# Finding the biaxial strain in the (0001) plane at which AlGaSbAs (R3m) reaches a given density

The target is a density of 4.531 g/cm³ for AlGaSbAs (R3m), within 0.010 g/cm³, and the setting to find is the biaxial strain in the (0001) plane. The runs used PBE+D4 in CP2K 2026.2. We can only run the calculations at 0, +0.8, +1.6 and +2.4 %.

The first setting is +0.8 %. The result is 4.618 g/cm³. The value so far is too high. Since stretching a crystal usually lowers its density, the next run was +1.6 %, which gave 4.564 g/cm³. A straight line through the last two runs reaches the target at about +2.09 %. The nearest available setting is +2.4 %, which gives 4.511 g/cm³. Between the neighbouring settings +1.6 % and +2.4 %, the result crosses 4.531 g/cm³, but neither one is within the tolerance. So no available setting meets the target. The closest result is 4.511 g/cm³, from +2.4 %. Linear interpolation puts 4.531 g/cm³ at about +2.10 %.